### Determination of the biaxial strain in its plane at which AlCuI4 (single layer) attains a specified mean nearest-neighbour distance

The biaxial strain in its plane at which the mean nearest-neighbour distance of AlCuI4 (single layer) reaches 2.779 Å, within 0.001 Å, is sought. It is determined by calculations with PBE+D3(BJ) in CP2K. Only the settings -0.5, 0, +0.5 and +1 % can be used for runs.

Starting at 0 %, the calculation yields 2.772 Å.

The current value being too low, the next setting is taken on the side indicated by the fact that stretching a crystal usually moves its atoms apart. At +1 %, 2.779 Å is found. The target of 2.779 Å is thus reached within the tolerance, and the search ends here.